# Tuning the volume per atom of Ba2CuHgO4 (P4/mmm) by pressure

The question addressed here is what pressure gives Ba2CuHgO4 (P4/mmm) a volume per atom of 17.55 Å³, allowing a deviation of 0.02 Å³. It is answered by calculations with PBEsol in the unnamed plane-wave code. Results can be obtained at 0, 0.3, 0.7 and 1.5 GPa, but not at intermediate or further settings.

The search begins at 0 GPa, where the result is 17.72 Å³. So far the value is too high. It is known that pressure lowers the volume per atom. The search therefore continues with 0.7 GPa, and the result is 17.55 Å³. This value meets the target within the tolerance, and the search is therefore complete.